Locating a target ionisation energy among sheets that contain antimony

Suppose we need a crystal with an ionisation energy of 6.289 eV, within 0.060 eV, from a set of 13 sheets that contain antimony. Calculations with r2SCAN+D3(BJ) in VASP are done for one candidate after another. We begin from the band gap of each candidate, known from earlier calculations and shown in the table below.

| candidate | form | band gap (eV) |
|---|---|---|
| InSbS | single layer | 2.162 |
| SbAsI6 | single layer | 2.285 |
| BiSb3Se6 | 2 layers | 0.579 |
| BiSb3Te2Se4 | single layer | 1.128 |
| BiSb3Te3Se3 | single layer | 0.775 |
| BSb | single layer | 0.448 |
| Bi2Sb2Te5S | single layer | 0.882 |
| BiSbI6 | 3 layers | 2.297 |
| Sb2Te3 | 3 layers | 0.486 |
| Sb6Te7Se2 | single layer | 0.914 |
| SbBr3 | 3 layers | 2.997 |
| Sb4Te5Se | single layer | 0.760 |
| Sb2Se3 | 3 layers | 0.377 |

Earlier results help here. Among sheets that contain antimony, those whose band gap is larger mostly have an ionisation energy that is higher, and this guides the choice.

A first calculation for Sb2Te3 yields an ionisation energy of 4.734 eV. The result is too low. Following the rule of thumb, we pick BiSbI6, which has a larger band gap of 2.297 eV, and obtain 6.285 eV. This crystal is the one we were looking for, found after two runs.